Goal: a volume per atom of 12.23 Å³ for CoPdSi2 (P2_1), within 0.01 Å³, by choice of strain along [010] under uniaxial stress. The runs are done with PBEsol in VASP 6.6.1. The calculations can be set up for the following settings and no others: -3, -1.5, 0, +1.5 and +3 %.

We start at 0 % and obtain 12.18 Å³. The value so far is too low. Since stretching a crystal usually gives it more volume, the next run uses +3 %. It gives 12.27 Å³. The linear estimate from the last two runs is about +1.7 %. We use the closest setting, +1.5 %, and get 12.22 Å³. The deviation from the target of 12.23 Å³ is within the tolerance, so no further runs are needed.